**Searching crystals of space group Pm-3m for a target bulk modulus**

Among 12 crystals of space group Pm-3m, we want one whose bulk modulus is 132.1 GPa, within 9.0 GPa. The bulk modulus is calculated for each candidate in turn, with PET-OMat-S in UPET. Earlier calculations give the following mean nearest-neighbour distance for each candidate.

```
candidate  mean nearest-neighbour distance (Å)
Mg3H3N                                   2.110
As                                       2.731
La4Se3S                                  3.026
Mg8SiGe3                                 2.765
Sn3PbSe4                                 3.051
Ti3TlN                                   2.282
Pb4Te3S                                  3.226
S                                        2.583
FeNi3O4                                  2.136
Cd3CoO4                                  2.345
Re3SnC                                   2.252
CoW15                                    2.741
```

The choice is guided by earlier results for crystals of space group Pm-3m, where a larger mean nearest-neighbour distance usually came with a lower bulk modulus. For the first candidate, Pb4Te3S, the bulk modulus is 42.8 GPa. Since the value is too low, we try Mg8SiGe3, which has a smaller mean nearest-neighbour distance of 2.765 Å. Result: 55.9 GPa. Too low. Next is Ti3TlN, whose mean nearest-neighbour distance is smaller at 2.282 Å, and it gives 137.1 GPa. So this is the one, and the search ends here.